# Search for a target Young's modulus among crystals that contain zinc

The aim is to find, among 8 crystals that contain zinc, a crystal whose Young's modulus equals 107.36 GPa to within 3.00 GPa. Candidates are evaluated successively by PBE+D3(BJ) calculations with the unnamed plane-wave code.

The following table gives the mean nearest-neighbour distance of the candidates, taken from previous calculations.

```
candidate    structure  mean nearest-neighbour distance (Å)
Zn3CdBr2Cl6       P3m1                                 2.55
Mg2ZnSi3N6          Cm                                 1.78
Mg2ZnCdCl8         P-1                                 2.51
ZnCl2             R-3m                                 2.47
Zn3CdSe4         I-42m                                 2.53
ZnO           wurtzite                                 1.98
ZnCdTeSe          Pmm2                                 2.69
ZnCdCl4           C2/m                                 2.51
```

Among crystals that contain zinc, previous calculations indicate that a larger mean nearest-neighbour distance generally accompanies a lower Young's modulus, and the selection is made accordingly.

Calculation of the Young's modulus of Zn3CdBr2Cl6, the first candidate, gives 26.48 GPa. The value lies below the target. The next candidate, ZnO, has a smaller mean nearest-neighbour distance of 1.98 Å and gives 107.50 GPa. Accordingly, this is the crystal in question, and the search ends here.